We want the pressure at which InBP2 (R3m) has a density of states at the Fermi level of 0.17 states/eV per atom, to within 0.01 states/eV per atom, and we find it with PBE+D3 calculations in CP2K. The possible settings are 0, 1.5, 3, 4.5 and 6 GPa. Runs at other values are not an option.

To begin with, a run at 0 GPa gives 0.05 states/eV per atom.

The opening run sat at one end of the range of settings, and its value was too low. With only one direction left to explore, we move to 1.5 GPa, which produces 0.07 states/eV per atom.

The value is heading toward the target but falls short, so we push on to 4.5 GPa, which gives 0.13 states/eV per atom.

On a straight line through the last two points, the target sits at about 6.5 GPa. The closest setting available is 6 GPa, with a result of 0.17 states/eV per atom.

This meets the target of 0.17 states/eV per atom within the tolerance, so no further runs are needed. In all, the search took four runs.